The task is to find the pressure that brings the density of AgSbSe2 (P3m1) to 5.85 g/cm³ within 0.03 g/cm³. I use PBEsol in GPAW 26.7.0 for each run. Runs are only possible at 0, 2, 4 and 6 GPa.

I start at 0 GPa, which gives 5.58 g/cm³. 4 GPa is the next setting I try, because the value is too low and pressure raises the density. It yields 6.06 g/cm³. A straight line through the last two runs reaches the target at about 2.2 GPa. The nearest available setting is 2 GPa, which gives 5.84 g/cm³. That is close enough to the target of 5.85 g/cm³, and I stop.

The table below lists every run I made, in the order I made them.

| pressure (GPa) | density (g/cm³) |
|---|---|
| 0 | 5.58 |
| 4 | 6.06 |
| 2 | 5.84 |